This section finds the biaxial strain in its plane that gives NbReS4 (single layer) a minimum direct gap of 1.40 eV. The tolerance is 0.01 eV. PBE calculations in VASP 6.6.1 are used. Calculations can be done at 0, +0.8, +1.6 and +2.4 % only.

The first run, at 0 %, gives 1.52 eV. The search started at an end of the range. That result is too high. The remaining settings all lie on one side. We run +0.8 % next and obtain 1.46 eV. From a straight line through the last two points, the target lies at about +1.60 %. The run at +1.6 % gives 1.40 eV. The target is met within the tolerance, and the search is complete.

The full list of runs is given below, in run order.

```
strain (%)  minimum direct gap (eV)
0                              1.52
0.8                            1.46
1.6                            1.40
```